**SiGeP2O (P2_1): adjusting biaxial strain in the (010) plane to reach a required band gap**

In this example, runs with HSE06@PBE in GPAW are made at different settings of biaxial strain in the (010) plane until the band gap of SiGeP2O (P2_1) lies within 0.01 eV of 2.07 eV. The structures were not relaxed with the method used here but were obtained earlier with r2SCAN. Calculations are available only at the following settings: 0, +0.5, +1 and +1.5 %.

The search starts at 0 %. The result there is 1.98 eV. Since the first run sat at the end of the available range and fell short of the target, the remaining candidates all lie on one side. +0.5 % is taken next and yields 2.02 eV. From a linear estimate based on the last two runs, the target should be reached at roughly +1.12 %. The nearest available setting is +1 %, so the next run is made there. It gives 2.07 eV. Since this value is within the tolerance, no further run is needed. In total, the search took three runs.